## Locating a wanted maximum atomic spin moment among crystals that contain manganese

This entry searches 13 crystals that contain manganese for a maximum atomic spin moment of 4.14 μB within 0.10 μB, calculating one candidate at a time by rVV10 in VASP. I list the density of states near the Fermi level of each candidate as found in earlier calculations.

| candidate | DOS within 0.2 eV of the Fermi level (states/eV per atom) |
|---|---|
| MnFePBr (Pmm2) | 0.7 |
| MnCoNiSi (F-43m) | 1.0 |
| MnCoNiGe (F-43m) | 1.0 |
| Mn2Pb2Te5 (P-3m1) | 0.4 |
| TaMnTe2Se2 (P-6m2) | 0.7 |
| Mn3Pt (Cu3Au type) | 1.2 |
| Ti2MnSe2S4 (P3m1) | 0.2 |
| MnCoNi2B2 (Fmm2) | 0.9 |
| VMn (WC type) | 1.7 |
| Mn2SbPSe6 (R3) | 0.4 |
| MnPSe3 (C2/m) | 0.3 |
| MnCoNiSn (F-43m) | 0.9 |
| MnCoNiPb (F-43m) | 0.8 |

Earlier results for crystals that contain manganese show that those with a higher density of states near the Fermi level mostly have a smaller maximum atomic spin moment, and I use this to guide the choice. The first candidate is MnCoNiGe, and its maximum atomic spin moment comes out as 3.25 μB. Too low. I therefore pick MnFePBr, whose density of states near the Fermi level is lower at 0.7 states/eV per atom, and obtain 2.50 μB. Contrary to the rule of thumb, MnFePBr lands further from the target. The density of states near the Fermi level evidently does not decide everything, and the search goes on. Since the result lies below the target, I choose a candidate with a lower density of states near the Fermi level. It is MnPSe3 (0.3 states/eV per atom), and the result is 4.19 μB. With this result the crystal matches the target, and I stop.